Which biaxial strain in the (001) plane brings the mean nearest-neighbour distance of BaSrHf2O6 (Fm-3m) to 2.21 Å, within 0.01 Å? Calculations with MACE-MPA-0+D3(BJ), done in MACE 0.3.16, settle this. Runs are possible only at -3.6, -2.4, -1.2 and 0 %.

The first run, at 0 %, gives 2.25 Å.

Result so far: too high. From physics, stretching a crystal usually moves its atoms apart. The search therefore continues with −2.4 %, which gives 2.21 Å.

The result is close enough to the target. No further run is needed.